The task was to find, among 10 crystals that contain iron, one whose net spin moment per atom was 1.536 μB within 0.060 μB. Candidates were calculated one at a time with vdW-DF in SIESTA 5.4.2. All structures had first been relaxed with PBE.

From earlier calculations, the candidates had the following values of density of states near the Fermi level:

| candidate | DOS within 0.2 eV of the Fermi level (states/eV per atom) |
|---|---|
| FeCoNi (P2/m) | 0.82 |
| FePd3 (Pmmn) | 0.61 |
| TaFeSe4 (Cmmm) | 0.77 |
| FePd3 (I4/mmm) | 0.68 |
| Fe2CoPd (P-6m2) | 1.25 |
| FeCuP (P-62m) | 0.52 |
| FePd (R-3m) | 0.91 |
| AlFe2W (Heusler) | 0.80 |
| FePtSb (P-62m) | 1.10 |
| Fe2CoNiB4 (Pm) | 0.49 |

The choice was guided by earlier results for crystals that contain iron: a higher density of states near the Fermi level mostly went with a larger net spin moment per atom.

For the first candidate, AlFe2W, the net spin moment per atom came out as 0.223 μB. Too low: the next choice was Fe2CoPd, whose density of states near the Fermi level was higher at 1.25 states/eV per atom. The result was 1.829 μB. A linear estimate from the last two results gave a density of states near the Fermi level of about 1.17 states/eV per atom. The closest remaining candidate was FePtSb (1.10 states/eV per atom), which gave 0.895 μB. The results from three runs and the search rule narrowed the density of states near the Fermi level of the wanted crystal to between 1.10 states/eV per atom and 1.25 states/eV per atom. No untried candidate fell inside those bounds, so the search ended without a find. The closest value obtained was 1.829 μB, for Fe2CoPd.